Which of 9 crystals with the rutile structure has a band gap of 0.986 eV, within 0.060 eV? We calculate the band gap for one candidate at a time, with r2SCAN+D3(BJ) in GPAW. The table below lists the mean nearest-neighbour distance of every candidate, taken from earlier calculations.

```
candidate,mean nearest-neighbour distance (Å)
TeI2,2.986
Na2S,2.672
Cs2S,3.392
TeBr2,2.778
Li2S,2.335
GeO2,1.877
TeCl2,2.625
SI2,2.699
SeI2,2.807
```

Earlier results for crystals with the rutile structure show that those with a larger mean nearest-neighbour distance mostly have a smaller band gap. We use this to guide the choice.

1. We start with TeI2. Its band gap comes out as 0.904 eV.
2. Since the value is too low, the next candidate has a smaller mean nearest-neighbour distance: SeI2 with 2.807 Å, giving 1.045 eV.

So this is the crystal we wanted, found after two runs.